Among 10 films that contain oxygen, the aim is an electron affinity of 4.335 eV within 0.080 eV. Candidates are calculated one after another with revTPSS in VASP 6.6.1. Structural relaxation preceded the calculations and was done with PBE. For each candidate, earlier calculations provide the band gap:

```
candidate         crystal structure                     film  band gap (eV)
TiGe2O6(001)                     C2                   11.7 Å           4.28
MgZnO2(100)                    Pmmn                    7.6 Å           0.56
Ta2O5(010)                     Pmmn                    6.6 Å           1.96
Lu2Sc2SeO5(001)                   –  12 Å, Se at the surface           0.53
TiSiO4(100)                    Cmmm                    9.5 Å           0.76
LaInCu2O4(11-20)                  –   8 Å, In at the surface           1.39
MgCO3(110)                     Pnma                    7.0 Å           4.09
Rh2O3(0001)                    R-3c                    7.0 Å           0.45
MgO(001)                      Pm-3n                    9.4 Å           0.86
BaSrZrHfO6(100)                 I-4                    8.8 Å           3.76
```

Among films that contain oxygen, a larger band gap has mostly gone with a smaller electron affinity in earlier results, and the search uses this as a guide.

For TiGe2O6(001), the first candidate, the result is 4.010 eV. For BaSrZrHfO6(100), chosen for its smaller band gap of 3.76 eV after a result that was too low, the calculation gives 1.982 eV. Contrary to the rule of thumb, the result for BaSrZrHfO6(100) is further from the target. The band gap alone does not settle the matter, and the search proceeds. With the value below the target, MgO(001) is tried next for its smaller band gap of 0.86 eV. The result is 3.431 eV. Too low. Moving to a smaller band gap, the next choice is Rh2O3(0001) (0.45 eV), which yields 4.391 eV. That is close enough to 4.335 eV, so the search stops after four runs.